## Searching crystals of space group Im-3m that contain cobalt for a wanted maximum zone-centre phonon frequency without LO shift

Here is how I searched 8 crystals of space group Im-3m that contain cobalt for a maximum zone-centre phonon frequency without LO shift of 364 cm⁻¹, within 8 cm⁻¹. The runs used MACE-MPA-0 in MACE, one candidate at a time.

These are the known mean atomic masses of the candidates:

| candidate | mean atomic mass (u) |
|---|---|
| Fe4Co3Ni | 57.4 |
| Al5Co3 | 39.0 |
| Ta4Co7Ge6 | 92.5 |
| CoW7 | 168.2 |
| Ti3AlCo4 | 50.8 |
| CoRu7 | 95.8 |
| Ti4Al6Co7 | 45.1 |
| Ti4Co7Si6 | 45.4 |

For crystals of space group Im-3m that contain cobalt, earlier results show a clear trend. A higher mean atomic mass usually means a lower maximum zone-centre phonon frequency without LO shift. So I picked candidates with that in mind.

The first candidate was Fe4Co3Ni. Its maximum zone-centre phonon frequency without LO shift came out at 268 cm⁻¹.

Too low. Next was Al5Co3, with a lower mean atomic mass of 39.0 u. The result was 439 cm⁻¹.

Drawing a straight line through the last two points gives a mean atomic mass of roughly 47.1 u. Ti4Co7Si6, at 45.4 u, is the nearest one left. It gave 415 cm⁻¹.

That is too high, so I picked a crystal with a higher mean atomic mass: Ti3AlCo4, at 50.8 u. It gave 333 cm⁻¹.

The search came up empty after four runs. For a target of 364 cm⁻¹, the results and the search rule say the mean atomic mass should lie between 45.4 u and 50.8 u. No untried candidate does. Ti3AlCo4 was the closest, at 333 cm⁻¹.